Calculations with r2SCANh in VASP are used to determine the strain along [100] under uniaxial stress at which BeO (P4_2/mnm) attains a band gap of 9.099 eV, to within 0.005 eV. Before these calculations were made, the structures had been relaxed with a different method, HSE06. Only the settings -3, -2, -1 and 0 % are open to calculation, which means that the value in question has to be located within this fixed set.

We begin at -2 %, where the calculation gives 9.131 eV. The result exceeds the target. With only one run it is not yet known which way the setting should change, so a second run follows at -3 %, and it yields 9.156 eV. Taking the last two results as lying on a straight line gives an estimate of about -0.7 % for the target. The closest setting available is -1 %, where the calculation gives 9.097 eV. That is close enough to 9.099 eV, so no further run is needed.